### Which biaxial strain in the (100) plane gives the wanted volume per atom for ZrHfCo6B (P4mm)

For ZrHfCo6B (P4mm), I need the biaxial strain in the (100) plane that brings the volume per atom to 11.718 Å³, within 0.030 Å³. The runs use PBE in VASP 6.6.1. I can only run the calculation at -3.6, -2.4, -1.2 and 0 %.

I begin with 0 % and get 12.085 Å³. I need to correct a value that is too high. Given that stretching a crystal usually gives it more volume, the setting to try is -2.4 %. It yields 11.732 Å³. This result is within the tolerance, so no further runs are needed.